# Biaxial strain in the (010) plane required for a target density in Ta2Nb2AsP3 (Cm)

The aim is to find the biaxial strain in the (010) plane at which Ta2Nb2AsP3 (Cm) has a density of 9.485 g/cm³, to within 0.030 g/cm³. Calculations were performed with PBEsol using VASP 6.6.1. Results exist for the settings -2.4, -1.2, 0, +1.2 and +2.4 % only. Intermediate settings were not computed.

Starting at 0 %, the value obtained is 9.343 g/cm³. As stretching a crystal usually lowers its density, and the value obtained so far was too low, the search continued with -2.4 %. The result was 9.603 g/cm³. On a straight line through the last two results, the target lies at approximately -1.3 %. At -1.2 %, the closest available setting, the value is 9.473 g/cm³. This is within the tolerance, and the search ends here.

The following table gives all runs described above, in the order in which they were made.

```
strain (%)	density (g/cm³)
0	9.343
-2.4	9.603
-1.2	9.473
```